**Tuning the surface energy of ZnSiN2 (P3m1) by thickness of a film with (11-20) faces**

This memo records a search for the thickness of a film with (11-20) faces at which ZnSiN2 (P3m1) reaches a surface energy of 1.009 J/m², give or take 0.005 J/m². All runs use MACE-MPA-0 in MACE. The settings open to me are 4.6, 6.1, 7.6 and 9.1 Å. Nothing in between can be run.

Starting point: 9.1 Å, with a result of 0.947 J/m². I began at one end of the available settings. The value was too low, so the only settings left to try were on one side, and I continued with 6.1 Å. It gave 1.020 J/m².

Since the target falls between the values at 6.1 Å and 9.1 Å, I chose 7.6 Å, which lies between them, and got 1.007 J/m². This is close enough to the target of 1.009 J/m², and the search ends after three runs.